### Target minimum direct gap for In2Si2O7 (C2/m): scan of pressure

Sought: the pressure at which In2Si2O7 (C2/m) has a minimum direct gap of 2.922 eV, within 0.030 eV. Calculations with PBEsol in GPAW. Calculations can be run at 0, 3, 6 and 12 GPa and at no other settings.

First run at 0 GPa gives 2.730 eV.

6 GPa is tried next, as the first run, made at the outermost setting, came out too low and left settings on one side only. Result: 3.004 eV.

The last two runs, joined by a straight line, put the target near 4.2 GPa. At 3 GPa, the closest setting available: 2.874 eV.

Neither 3 GPa nor 6 GPa, the two settings whose results enclose 2.922 eV, is within tolerance. 3 GPa is closer, giving 2.874 eV. A straight line between them places the target at approximately 4.1 GPa.